# Which of the crystals that contain ruthenium has the wanted net spin moment per atom

Using PBEsol in Quantum ESPRESSO, candidates from 10 crystals that contain ruthenium are calculated one after the other until one has a net spin moment per atom within 0.030 μB of 0.842 μB.

Densities of states near the Fermi level for each candidate, from earlier calculations:

```
candidate  structure  DOS within 0.2 eV of the Fermi level (states/eV per atom)
Al3CoPtRu       P4mm                                                        0.4
Sr2RuSnO6       C2/m                                                        0.5
CoRu       CsCl type                                                        1.7
V2CoRuO6          R3                                                        0.5
Co6RhRu         Pmm2                                                        1.1
Al2RuBiO6         R3                                                        0.4
ScRuBi2O6         R3                                                        0.4
BaRu2PbO6      I-42m                                                        0.5
Ru3Si          Fm-3m                                                        1.3
CoIr2Ru3        C2/m                                                        1.0
```

For crystals that contain ruthenium, past results show a higher density of states near the Fermi level usually together with a larger net spin moment per atom. Candidates are picked accordingly. The search starts with Ru3Si, whose net spin moment per atom comes out at 0.397 μB. With the value too low, CoRu comes next for its higher density of states near the Fermi level of 1.7 states/eV per atom, and it gives 0.829 μB. This is the crystal we were looking for, so the search stops here.